This part of the report searches for the pressure that gives Pt2Si (I4/mmm) a basal-plane product of resistivity and mean free path of 17.420 ×10⁻¹⁶ Ω m², within 0.020 ×10⁻¹⁶ Ω m², based on calculations with PBE in VASP. Only the settings 0, 2.5, 5 and 10 GPa were available for the runs.

The search begins at 0 GPa, where the result is 17.672 ×10⁻¹⁶ Ω m². Run one used an end setting and came out too high. That leaves settings on one side only. Next is 5 GPa, which gives 17.417 ×10⁻¹⁶ Ω m². This value is sufficiently close to the target, and so no further runs were needed.